The aim here is to find the thickness of a hydrogen-capped film with (111) faces for which Si (diamond) has a minimum direct gap of 1.838 eV, within 0.020 eV, using LDA calculations in FLEUR. The crystal structures had been relaxed with PBE before these calculations. Runs are limited to 6.3, 9.5, 12.6 and 15.8 Å, and no intermediate settings are available.

At 9.5 Å, the starting point, the result is 1.645 eV. As the result is too low and the direction of change is not yet known, a second calculation follows at 6.3 Å. It yields 1.841 eV. The result is within the tolerance of the target value, so no further runs are needed.